### Search among crystals of space group I-42d for a wanted band gap

We searched 9 crystals of space group I-42d for one with a band gap of 1.306 eV, within 0.100 eV, calculating the band gap of each candidate in turn with LDA in SIESTA 5.4.2. For each candidate, the volume per atom was available from previous calculations. These values are listed here.

```
candidate,volume per atom (Å³)
HgCdTe2,33.48
MgIn2Se4,25.15
MgZnO2,11.57
NaAlTe2,31.50
NaAlSe2,24.72
SnS2,25.34
NaAlS2,21.33
GaAlAs2,22.46
ZnSnSb2,30.33
```

The choice of the next candidate followed earlier results for crystals of space group I-42d, in which a larger volume per atom was mostly accompanied by a smaller band gap.

First, MgIn2Se4 was calculated, giving a band gap of 1.019 eV. The value fell short of the target, so the search turned to a crystal with a smaller volume per atom, GaAlAs2 at 22.46 Å³. The result was 1.339 eV. With this result close enough to 1.306 eV, the search among the crystals was complete.